### Locating a wanted effective hole mass among crystals of space group Amm2

This entry identifies which of 9 crystals of space group Amm2 has an effective hole mass of 1.764 mₑ, within 0.060 mₑ. It calculates the effective hole mass for one candidate at a time with r2SCAN in VASP 6.6.1. Before these calculations, a relaxation with PBE fixed the crystal structures.

The table below lists the minimum direct gap for each candidate, taken from earlier calculations.

| candidate | minimum direct gap (eV) |
|---|---|
| Zn3CdSe4 | 1.36 |
| ZrGeO3 | 3.35 |
| Ga3AlAs4 | 0.84 |
| KScHf2O6 | 4.10 |
| Ba2ScNbO6 | 2.16 |
| Zn3CdTe4 | 1.34 |
| Zn3CdS4 | 2.09 |
| Sr2TiSnO6 | 3.71 |
| Zn3CdO4 | 0.63 |

Among crystals of space group Amm2, a larger minimum direct gap mostly goes with a larger effective hole mass, according to earlier results. The search uses this to choose candidates. A calculation for Ba2ScNbO6, the first candidate, gives an effective hole mass of 1.652 mₑ. That is too low, so the next candidate has a larger minimum direct gap: ZrGeO3, with a minimum direct gap of 3.35 eV. It gives 0.845 mₑ. ZrGeO3 moves the result away from the target, which shows that the minimum direct gap alone does not decide the outcome. Since the value lies below the target, the search picks KScHf2O6, whose minimum direct gap of 4.10 eV is larger. It gives 1.782 mₑ. This crystal meets the target of 1.764 mₑ, so no further candidate follows.